The aim is to find the shear strain between [010] and [001] for which Al3Ga2InAs6 (Pm) has a minimum direct gap of 0.729 eV, with a tolerance of 0.004 eV. Each run is a calculation with PBEsol in GPAW. Results can be looked up for the settings 0, +1.5, +3 and +4.5 %, but not for any intermediate setting.

The first run, at +1.5 %, gives 0.717 eV. That is too low, and one run alone does not show which way to go, so a second run is made at +3 %. It gives 0.686 eV. Wrong direction. The next run is on the other side, at 0 %, and gives 0.730 eV. This meets the target within the tolerance. In total the search took three runs. An interpolation between the runs suggests that exactly 0.729 eV corresponds to about +0.12 %.